We have 14 crystals that contain zirconium and want one whose volume per atom is 11.4 Å³, give or take 0.5 Å³. The volume per atom is calculated with r2SCAN in the unnamed plane-wave code, one candidate at a time.

The mean atomic mass is already known for every candidate and is listed below.

| candidate | mean atomic mass (u) |
|---|---|
| ZrRe2 (P6_3/mmc) | 154.55 |
| ZrTa (P-3m1) | 136.09 |
| ZrSnPb2O6 (P4/mmm) | 72.03 |
| Zr4TiO10 (Immm) | 38.18 |
| ZrSe2 (P2_1/c) | 83.06 |
| Zr2SiGeO8 (I-4) | 34.26 |
| ZrTiN2 (P-6m2) | 41.78 |
| Zr6TeSe5 (P-62m) | 89.15 |
| Zr3HfO8 (P4/mmm) | 48.35 |
| ZrTa2MoSi2 (Fmm2) | 100.87 |
| Zr3HfS8 (Pmmm) | 59.05 |
| BaZrS3 (cubic perovskite) | 64.95 |
| ZrHf2TiO8 (C222) | 52.01 |
| Zr3HfNb2N6 (P3m1) | 60.17 |

For crystals that contain zirconium, past results suggest that a larger volume per atom usually comes with a higher mean atomic mass. We pick candidates with that in mind. We began with Zr4TiO10, whose volume per atom comes out at 10.6 Å³. Since we fell short, the next candidate is ZrTiN2, whose mean atomic mass is higher at 41.78 u. It comes out at 10.8 Å³. Too low. Going to a higher mean atomic mass, we tried Zr3HfO8 (48.35 u) and got 10.9 Å³. With 10.9 Å³, Zr3HfO8 meets the target, and the search ends after three runs.